Goal: find the share of V replaced by Cr that brings the net spin moment per atom of V2Te3 (R-3) to 0.802 μB, give or take 0.020 μB. Method: PBE, code: VASP 6.6.1. The setup allows runs at 0, 25, 50, 75 and 100 % and at nothing in between.

Our first setting is 25 %. It gives 0.908 μB. We are above the target and do not yet know which way to move. So the next run is at 50 %, which gives 1.011 μB. Going the other way this time, we run at 0 % and obtain 0.807 μB. This is close enough to the target of 0.802 μB, and the search stops after three runs.

Below is the full list of runs, in the same order as they were made.

| share replaced (%) | net moment per atom (μB) |
|---|---|
| 25 | 0.908 |
| 50 | 1.011 |
| 0 | 0.807 |